At which biaxial strain in the (100) plane does the strain normal to the plane of SnS (Pnma) reach 1.71 %, within 0.20 %? Calculations with rev-vdW-DF2 in VASP answer this. The available settings are -3, -1.5, +1.5 and +3 %. Runs at other settings are not possible.

The search starts at -1.5 % with a result of 0.85 %.

The current value is too low. Since a crystal that is stretched in a plane usually gets thinner across it, the next run uses -3 %, which gives 1.80 %.

That is close enough to 1.71 %, and no further runs are made.

An exact value of 1.71 % would lie at about -2.86 %, by interpolation.